Which biaxial strain in its plane gives TiSnS4 (single layer) a mean nearest-neighbour distance of 2.4999 Å, within 0.0020 Å, is the question here, and calculations with PBE in VASP 6.6.1 settle it. Runs are available at -2, -1, 0, +1 and +2 % and at no other settings.

Starting at -1 %, we find 2.4774 Å. The current result is too low, and stretching a crystal usually moves its atoms apart. The next run therefore uses +1 % and yields 2.4929 Å.

A linear estimate places the target at about +1.9 %. Taking the nearest available setting, +2 %, we obtain 2.5007 Å. This meets the target of 2.4999 Å within the tolerance, so no further runs are needed.